The question is which strain along [111] under uniaxial stress brings the minimum direct gap of SrTiO3 (cubic perovskite) to 2.13 eV, within 0.01 eV. It is answered by PBEsol calculations carried out with VASP. Runs are available at 0, +0.8, +1.6 and +2.4 % and at no intermediate or further settings.

A first run at 0 % results in 2.17 eV. With the first run at the edge of the range giving too high a value, the search could only move in one direction. +0.8 % was therefore used next and gave 2.13 eV. The result is within the tolerance, which ends the search. In total, two runs were needed.